**Selecting among films that contain tellurium by electron affinity**

Here the aim is to find, among 10 films that contain tellurium, one with an electron affinity of 3.4 eV, within 0.1 eV. The calculations use r2SCAN+rVV10 in VASP and cover one candidate at a time. The crystal structures had been relaxed with PBE before these calculations. The table below lists the band gap of each candidate. These values come from earlier calculations.

| candidate | crystal structure | film | band gap (eV) |
|---|---|---|---|
| CdTe(10-10) | wurtzite | 12.1 Å | 1.564 |
| Zn4TeSe2S(11-20) | P3m1 | 10.2 Å | 2.008 |
| Tl2CdSnTe4(100) | I-42m | 4.3 Å | 0.867 |
| Pb5TeS4(110) | C2/m | 8.2 Å | 1.387 |
| GeSnTeSe(11-20) | R3m | 19.1 Å | 0.617 |
| MgZnTe2(11-20) | P3m1 | 4.5 Å | 3.212 |
| Ge2Sb2Te5(010) | Cm | 12.2 Å | 0.583 |
| BaTe(110) | rock salt | 12.5 Å | 1.515 |
| Mg2BeCd2Te5(11-20) | R3m | 9.0 Å | 2.361 |
| PbTe(001) | rock salt | 16.4 Å | 1.146 |

The choice is guided by earlier results. For films that contain tellurium, those with a larger band gap mostly show a smaller electron affinity.

The search begins with PbTe(001), which gives 3.7 eV.

The value is too high. So the search moves to a larger band gap. The next candidate is CdTe(10-10) (1.564 eV), which gives 4.0 eV.

This is further from the target than before, although the rule of thumb said otherwise. The case of CdTe(10-10) shows that the band gap is not all that counts. The search goes on. To bring the value down toward the target, we try a larger band gap. Mg2BeCd2Te5(11-20), at 2.361 eV, gives 3.5 eV.

So this crystal meets the target of 3.4 eV. The search stops.